## Tuning the volume per atom of KNaSe (half-Heusler) by share of K replaced by Cs

The volume per atom of KNaSe (half-Heusler) should come to 36.264 Å³, within 0.400 Å³. The share of K replaced by Cs that achieves this is sought with PBEsol+D3 in SIESTA. Runs are possible only at 0, 25, 50, 75 and 100 %.

Starting at 100 % yields 38.480 Å³.

Already at an end of the range, the first run gave a value that is too high. That leaves settings on one side only. Next is 50 %, which gives 34.675 Å³.

By a linear estimate, the target lies near 71 %. The next run uses the nearest setting, 75 %, and returns 36.529 Å³.

That meets the target: 75 %, with 36.529 Å³, after three runs.